Which biaxial strain in the (0001) plane gives BeSe (wurtzite) a volume per atom of 17.7 Å³, within 0.1 Å³? This is determined with PBE in SIESTA. The settings open to calculation are -3, -1.5, 0, +1.5 and +3 %, and no others.

First run at 0 %: 17.4 Å³. So far the result is too low, and because stretching a crystal usually gives it more volume, the search moves to +3 %: 18.3 Å³. The last two runs, joined by a straight line, put the target at about +1.0 %. The run at +1.5 %, nearest available, gives 17.7 Å³. This meets the target within the tolerance. The search ends after three runs.